For BN (zinc blende), we look for the pressure that brings the elastic constant C12 to 212.5 GPa, within 3.0 GPa. Each setting is calculated with PBEsol, using Quantum ESPRESSO 7.5. The calculations are limited to 0, 5, 10 and 20 GPa, and no other settings are possible.

At 20 GPa the result is 244.8 GPa. First run: extreme setting, value too high. Only the settings on one side remain, so 5 GPa comes next. Result: 198.1 GPa. A straight line through the last two runs reaches the target at about 9.6 GPa. The nearest available setting is 10 GPa, which gives 213.8 GPa. The result falls within the tolerance. No further runs are needed.